Calculations with LDA in Quantum ESPRESSO 7.5 determine the pressure at which the density of SrTiO3 (cubic perovskite) comes to 5.423 g/cm³, within 0.020 g/cm³. The available settings are limited to 0, 5, 10 and 20 GPa.

The run at 0 GPa comes first and gives 5.309 g/cm³. So far the value was too low. The next setting, 10 GPa, lies on the side indicated by the fact that pressure raises the density. Its result was 5.552 g/cm³. A straight line through the last two runs reaches the target at about 4.7 GPa. The nearest available setting, 5 GPa, gives 5.435 g/cm³. This meets the target of 5.423 g/cm³ within the tolerance, and the search stops after three runs.